Target density: candidates among crystals of space group P4/mmm that contain phosphorus

Which of 12 crystals of space group P4/mmm that contain phosphorus has a density of 4.799 g/cm³, within 0.300 g/cm³? We calculate the density one candidate at a time with r2SCAN in the unnamed plane-wave code. We start from the mean atomic mass of each candidate, already available and shown below.

<table>
<tr><th>candidate</th><th>mean atomic mass (u)</th></tr>
<tr><td>Sn2AsP</td><td>85.83</td></tr>
<tr><td>GaPd5P</td><td>90.40</td></tr>
<tr><td>ScAl2GaP4</td><td>36.57</td></tr>
<tr><td>AlInP2</td><td>50.94</td></tr>
<tr><td>MgZn3P2S</td><td>44.92</td></tr>
<tr><td>BaSrPCl</td><td>72.84</td></tr>
<tr><td>GaAu5P</td><td>155.08</td></tr>
<tr><td>YInP2</td><td>66.42</td></tr>
<tr><td>GaAlP2</td><td>39.66</td></tr>
<tr><td>Ga5Sb4P</td><td>86.66</td></tr>
<tr><td>Ba2InPO6</td><td>51.64</td></tr>
<tr><td>CaMgHf2P4</td><td>68.16</td></tr>
</table>

Candidates are chosen using a trend seen in earlier results for crystals of space group P4/mmm that contain phosphorus. Those with a higher mean atomic mass mostly show a higher density.

First, GaAlP2: the result is 4.001 g/cm³. To raise the value, the next candidate has a higher mean atomic mass. This is MgZn3P2S at 44.92 u, giving 4.001 g/cm³. Too low. The next choice is Ba2InPO6, whose mean atomic mass of 51.64 u is higher, and its result is 6.479 g/cm³. Too high. The next choice is AlInP2, whose mean atomic mass of 50.94 u is lower, and its result is 4.548 g/cm³. The result is close enough to 4.799 g/cm³, and this crystal completes the search.